Target: a transverse speed of sound of 1.3 km/s ± 0.1 km/s. Candidates: 11 crystals of space group P3m1. Method: MACE-MPA-0, MACE, one candidate per run.

For each candidate, the mean nearest-neighbour distance is already available from previous calculations, as follows.

| candidate | mean nearest-neighbour distance (Å) |
|---|---|
| Mg2SeS | 2.504 |
| Cd3HgTe2S2 | 2.673 |
| TaSi5C6 | 1.924 |
| AlB2Sb2As | 2.243 |
| CaZn2SbAs | 2.717 |
| NiRh2Ru | 2.579 |
| LiCrAsCl | 2.512 |
| Mg6TeSe4S | 2.588 |
| MgZnCd2S4 | 2.452 |
| Hf2Ge3SnO9 | 2.021 |
| Cu3Au3Sn5Sb | 2.713 |

The choice is guided by earlier results for crystals of space group P3m1: in most of them, a larger mean nearest-neighbour distance is accompanied by a lower transverse speed of sound. The calculation of LiCrAsCl, as first candidate, yields 2.2 km/s. The result exceeds the target. The next candidate therefore has a larger mean nearest-neighbour distance: Cu3Au3Sn5Sb (2.713 Å), which gives 1.3 km/s. This is the crystal that was sought, and the search ends.